The question is this. At which strain along [001] under uniaxial stress does the density of Ta3SiC4 (P-43m) reach 9.748 g/cm³, within 0.004 g/cm³? We answer it with calculations using r2SCAN in GPAW. Only a fixed set of settings can be run: 0, +1, +2 and +3 %.

The first run, at +2 %, gives 9.720 g/cm³.

Here the result is too low. Since stretching a crystal usually lowers its density, we can tell where to look rather than guess. The next run uses 0 %, and it yields 9.774 g/cm³.

The last two runs define a straight line. It meets the target at about +1.0 %, so we take the nearest setting, +1 %. The result is 9.748 g/cm³.

This is within the tolerance of the target, so the search ends after three runs.